Target: a longitudinal speed of sound of 4.666 km/s, within 0.050 km/s, among 14 crystals of space group Pmm2. Candidates are calculated one at a time with EAM in LAMMPS 22 Jul 2025. Candidates, with mean atomic mass as already known:

| candidate | mean atomic mass (u) |
|---|---|
| Cu4AuPd3 | 96.30 |
| FeNi6Pt | 75.39 |
| FeCo2Ni | 58.10 |
| AgAuPd2 | 129.42 |
| CoNiPd2 | 82.62 |
| FeCo2Pt | 92.20 |
| Fe2Co3Ni2Pd | 64.04 |
| Fe2Ni6Pd3Pt | 81.52 |
| CoNiCuPd | 71.90 |
| Fe3Co5 | 57.78 |
| Fe2Co2Ni3Pt | 75.09 |
| FeCo2Pd | 70.03 |
| Co2Ni6Pd3Pt | 82.03 |
| AlCoNiPt | 84.92 |

Guide for the choice: in earlier results on crystals of space group Pmm2, those with a higher mean atomic mass mostly had a lower longitudinal speed of sound.

1. Candidate 1, AgAuPd2: longitudinal speed of sound 3.983 km/s.
2. That is too low. Next comes a crystal with a lower mean atomic mass: Cu4AuPd3, at 96.30 u. It gives 4.067 km/s.
3. The value is too low. CoNiCuPd, with a lower mean atomic mass of 71.90 u, comes next and gives 4.633 km/s.

This crystal is the one sought. Search complete.